For KZnAs (P6_3/mmc), the strain along [0001] under uniaxial stress is sought at which its mean nearest-neighbour distance comes to 2.7912 Å, within 0.0008 Å, by means of PET-OMAD-S calculations performed with UPET. Calculations are available only at 0, +1.2, +2.4 and +3.6 %, so the answer can be given only in terms of these settings.

Starting at 0 %, the first run returns 2.7858 Å. The value obtained so far is too low, and since stretching a crystal usually moves its atoms apart, the next run was placed at +1.2 %, which gave 2.7913 Å.

This falls within the tolerance around the target of 2.7912 Å, so the search closes after two runs. Between the runs already made, the value of exactly 2.7912 Å would be reached at roughly +1.18 %, according to an interpolation.